## Solution: choosing the share of Ti replaced by Co that gives Ti3InN (Pm-3m) its wanted lattice parameter a

The task is to find the share of Ti replaced by Co at which Ti3InN (Pm-3m) has a lattice parameter a of 3.932 Å, within 0.020 Å. The runs use PBEsol in the unnamed code. The setting must be one of 0, 66.7, 83.3 and 100 %, as no other runs are possible.

The first run, at 83.3 %, gives 3.860 Å. One run cannot tell which way raises the value, so the next is at 100 %. It gives 3.791 Å.

By a linear estimate from the last two runs, the target lies near 66 %. The closest setting available, 66.7 %, gives 3.924 Å. Since this lies within the tolerance of the target value, no further runs are needed.